NaS (P-62m): the share of Na replaced by Li needed for a target lattice parameter c

This search finds the share of Na replaced by Li that gives NaS (P-62m) a lattice parameter c of 4.945 Å, within 0.020 Å. Each run is a PBEsol calculation in GPAW. Calculations are available only at 0, 33.3, 66.7, 83.3 and 100 %.

Run one, at 0 %: 5.267 Å. Starting from an end of the range gave a value that was too high. All remaining settings lie on one side, and 66.7 % is next. The result is 5.027 Å. Drawing a straight line through the last two points puts the target near 89 %. At 83.3 %, the nearest available setting, the value is 4.984 Å. The linear estimate from the last two runs is about 98 %. The closest setting available is 100 %, which gives 4.941 Å. The value falls within the tolerance, and no further runs are needed.

The complete list of runs, in the sequence they were carried out, is given here.

| share replaced (%) | c (Å) |
|---|---|
| 0 | 5.267 |
| 66.7 | 5.027 |
| 83.3 | 4.984 |
| 100 | 4.941 |